# Finding the biaxial strain in the (001) plane that gives Al2GeSe (I-42d) a chosen band gap

For Al2GeSe (I-42d), the band gap is to reach 0.952 eV, within 0.010 eV. The biaxial strain in the (001) plane needed for this is found with LDA calculations in VASP. The geometry of each crystal was relaxed beforehand, using HSE06. Runs are available only at -2.4, -1.6, -0.8 and 0 %.

The first run, at 0 %, gives 1.154 eV. Too high a result at the end of the range leaves only one direction open. The first run gave such a result. The next run therefore uses −0.8 %. It yields 1.090 eV.

A straight line through the last two runs reaches the target at about −2.53 %. The nearest setting available is −2.4 %. It gives 0.951 eV. This is within the tolerance. The search ends here.

All runs described above are collected in the following table. They appear in the order of calculation.

```
strain (%)  band gap (eV)
0                   1.154
−0.8                1.090
−2.4                0.951
```